Adjusting pressure to reach a chosen band gap for SiO2 (P6_222)

For SiO2 (P6_222), at which pressure does the band gap come to 5.55 eV within 0.01 eV? This is settled by PBE calculations in the unnamed code. For reference, the available settings are -1, 0, 0.9, 2.1 and 22.5 GPa, and no others.

Starting at 2.1 GPa, the result is 5.62 eV. That is too high, and one run does not show which way to go, so a second run is made at 0.9 GPa. It gives 5.58 eV. On a straight line through the last two results, the target would lie at about 0.00 GPa. The nearest setting to hand is 0 GPa. It gives 5.55 eV. Inside the tolerance, so no further runs are needed. Three runs in all.